Adjustment of the pressure to reach a chosen transverse speed of sound for Al (fcc)

Target: a transverse speed of sound of 3.900 km/s for Al (fcc), within 0.030 km/s. The setting varied is pressure, and each run is carried out with PBEsol in Quantum ESPRESSO 7.5. The workflow supports runs at the following settings only: 0, 2.5, 5 and 10 GPa.

We start at 0 GPa, which gives 3.547 km/s. With the first run at the limit of the range giving too low a value, the remaining settings all lie on one side of it. Of these, 5 GPa is taken next. The result is 3.918 km/s. That is within the tolerance of the target value, and no further runs are needed. An interpolation between the runs puts the exact target of 3.900 km/s at roughly 4.76 GPa.